Adjustment of strain along [010] under uniaxial stress to obtain a given transverse strain in Pb8Te7Se (C2/m)

The search described here concerns the strain along [010] under uniaxial stress at which the transverse strain of Pb8Te7Se (C2/m) attains −0.541 %, allowing a deviation of 0.060 %. It relies on calculations with PET-MAD-S 1.6, run in UPET. Results can be obtained at -1.6, -0.8, +0.8 and +1.6 %, and at no other settings.

A first calculation is carried out at −0.8 % and returns 0.285 %. It is known that a crystal that is stretched in one direction usually shrinks across it. As the value at this stage is too high, the search proceeds to +0.8 %, which gives −0.288 %. Drawing a straight line through the two most recent runs gives an estimate of about +1.51 %. Of the available settings, +1.6 % lies nearest, and the run there gives −0.574 %. The result is therefore close enough to the target of −0.541 %, and the search ends after three runs.